Search over pressure for a chosen volume per atom of SnPbO2 (Cmc2_1)

For SnPbO2 (Cmc2_1), the pressure giving a volume per atom of 17.1 Å³, to within 0.1 Å³, was sought through a series of calculations with rVV10 in the unnamed code. Only the settings 0, 1.5, 3 and 4.5 GPa were open to calculation.

A first calculation at 0 GPa yielded 18.8 Å³.

It was known that pressure lowers the volume per atom. As the value was too high, 1.5 GPa was chosen next, and it gave 18.1 Å³.

A linear estimate from the last two runs gave about 3.6 GPa, and the calculation was therefore made at 3 GPa, the nearest setting, yielding 17.6 Å³.

From the last two runs, a linear estimate placed the target at roughly 4.5 GPa. The nearest setting available was 4.5 GPa, which gave 17.1 Å³.

The target of 17.1 Å³ was thereby met within the tolerance, and the search ended after four runs.